We search 12 crystals of four elements for a crystal whose formation energy is -0.5571 eV/atom to within 0.1000 eV/atom. Each candidate is calculated separately with r2SCAN, using VASP.

The table below gives the mean nearest-neighbour distance for each candidate, taken from earlier calculations.

```
candidate,mean nearest-neighbour distance (Å)
AlGaInAs3 (P3m1),2.48
TiSi2SnO8 (Pmmm),1.85
Al2Ga2SbAs3 (Pmm2),2.48
Ba2SrTi3O9 (Cm),2.07
MgAlGaSe4 (R3m),2.47
In3Ni2Au3Pd4 (P3m1),2.66
HfMoAs2O2 (C2/m),2.15
Al4SbAs2P (Pmm2),2.44
Al3InPN3 (Pm),1.97
AlGaSbP (P3m1),2.45
CaFeAsF (P4/nmm),2.32
Zr2HfTiO8 (P2),2.01
```

The choice is guided by earlier results for crystals of four elements, in which a larger mean nearest-neighbour distance mostly goes with a higher formation energy.

MgAlGaSe4 is the first candidate. Its result is -0.9083 eV/atom. The value is too low. AlGaInAs3, whose mean nearest-neighbour distance is larger at 2.48 Å, comes next and gives -0.4655 eV/atom. The result is within the tolerance, so this is the crystal we were looking for.